### Search among crystals that contain lanthanum for a target Young's modulus

Target: a Young's modulus of 73.1 GPa, within 6.0 GPa. Candidates: 11 crystals that contain lanthanum. Each is calculated in turn with PET-OMat-S in UPET. Earlier calculations give the volume per atom for every candidate. The table lists them.

| candidate | structure | volume per atom (Å³) |
|---|---|---|
| LaCdIr | P-62m | 23.417 |
| CaLaIn2 | I4/mmm | 30.004 |
| La2CuRuSb4 | P-4m2 | 25.395 |
| LiLaCdSb2 | Pmmm | 26.594 |
| La2TiGaO6 | P4/mmm | 12.232 |
| La2ZnP2Te | P-6m2 | 33.618 |
| LaYGa4Rh6 | P6/mmm | 17.575 |
| La3Mg3Ga2Tl | P-6 | 26.834 |
| La4C2N5 | C2/m | 14.562 |
| La12Mg2InPb | P1 | 34.052 |
| NaLaCu10 | P6/mmm | 15.200 |

Among crystals that contain lanthanum, a larger volume per atom mostly goes with a lower Young's modulus. Earlier results show this. The search uses it as a guide.

NaLaCu10 is calculated first. It gives 97.3 GPa. Too high. The next pick is LaYGa4Rh6, whose volume per atom is larger, at 17.575 Å³. It gives 186.1 GPa. The result for LaYGa4Rh6 moved away from the target. This goes against the rule of thumb. The volume per atom is not all that counts. Since the value is too high, CaLaIn2 follows. Its volume per atom of 30.004 Å³ is larger. The calculation gives 55.8 GPa. The last two results define a straight line. It reaches the target near a volume per atom of 28.354 Å³. La3Mg3Ga2Tl is the nearest candidate left, at 26.834 Å³. It gives 71.5 GPa. The condition is fulfilled by this crystal. No further candidates are examined.